Target: minimum direct gap of 0.836 eV, within 0.050 eV, among 10 sheets that contain sulfur. Method rev-vdW-DF2, program VASP, one candidate per run.

The table below lists the mean nearest-neighbour distance for each candidate, as obtained in earlier calculations.

| candidate | form | mean nearest-neighbour distance (Å) |
|---|---|---|
| CdSnP2S6 | 2 layers | 2.20 |
| Pt3Se4S2 | single layer | 2.45 |
| Ge5Sn3Se4S4 | 2 layers | 2.54 |
| GeSnTeS | 2 layers | 2.66 |
| PdS2 | single layer | 2.18 |
| Ga4Se3S | 2 layers | 2.43 |
| SnBiSbS4 | parallel, S over S | 2.78 |
| GaInS2 | parallel, S over S | 2.45 |
| HfSn2SeS5 | single layer | 2.57 |
| Sn2SeS3 | 3 layers | 2.62 |

For sheets that contain sulfur, a larger mean nearest-neighbour distance has mostly been found together with a smaller minimum direct gap in earlier results. The next candidate was selected on this basis. The search begins with PdS2, which gives 1.648 eV. This is too high, so a crystal with a larger mean nearest-neighbour distance is taken next: Pt3Se4S2, with 2.45 Å. It gives 1.313 eV. Since the result is too high, Sn2SeS3 follows, its mean nearest-neighbour distance being larger at 2.62 Å. It gives 0.861 eV. This matches the target within the tolerance, and the search ends with this crystal.